**A crystal with a chosen formation energy from among crystals that contain titanium**

Among 9 crystals that contain titanium, we look for a formation energy of -1.26 eV/atom, allowing 0.05 eV/atom. Candidates are calculated one after another with PET-OMat-S in UPET 0.3.1.

Each candidate's mean atomic mass is already available, as shown below.

```
candidate       structure  mean atomic mass (u)
TiIn2CoN4           P-6m2                 49.06
TiMoSi             I4_1md                 57.30
TiNb3CN3           P4/mmm                 47.58
TiGa2Ag             P-6m2                 73.80
Ti2MoCN2             I4mm                 38.62
ZrTi3Si2Ge2            Pm                 54.53
TiVN2                R-3m                 31.71
TiPtSn       half-Heusler                120.55
HfTi2TaSi4           Pmmm                 70.94
```

We are guided by a trend from earlier results for crystals that contain titanium: a higher mean atomic mass mostly comes with a higher formation energy. The first result, for TiVN2, is -1.40 eV/atom. Since the value falls short, we try TiNb3CN3, whose mean atomic mass is higher at 47.58 u. It gives -1.00 eV/atom. By a linear estimate the target lies at a mean atomic mass of about 37.26 u. Ti2MoCN2 (38.62 u) is the nearest candidate left and gives -1.02 eV/atom. We stop the search after three runs. Our results indicate a mean atomic mass in the range from 31.71 u to 38.62 u for the wanted crystal, aiming at -1.26 eV/atom. None of the candidates not yet tried falls within this window. TiVN2's result, -1.40 eV/atom, came closest.